At what pressure does BaMg2Sb2 (P-3m1) have a lattice parameter a of 4.666 Å, within 0.007 Å? This is determined by calculation, using AM05 in Quantum ESPRESSO 7.5. Only the settings 0, 1.5, 3 and 4.5 GPa are available for calculation.

The initial run was made at 0 GPa and gave 4.770 Å. The value so far is too high. Since pressure usually shortens the lattice parameters, the next setting is 1.5 GPa, on the side this indicates. It gives 4.715 Å.

A straight line through the last two runs reaches the target at about 2.8 GPa. The nearest available setting is 3 GPa, which gives 4.668 Å. This meets the target of 4.666 Å within tolerance. The search is complete after three runs.

All calculations referred to above are set out below in the order performed.

```json
[
  {"pressure (GPa)": 0, "a (Å)": 4.770},
  {"pressure (GPa)": 1.5, "a (Å)": 4.715},
  {"pressure (GPa)": 3, "a (Å)": 4.668}
]
```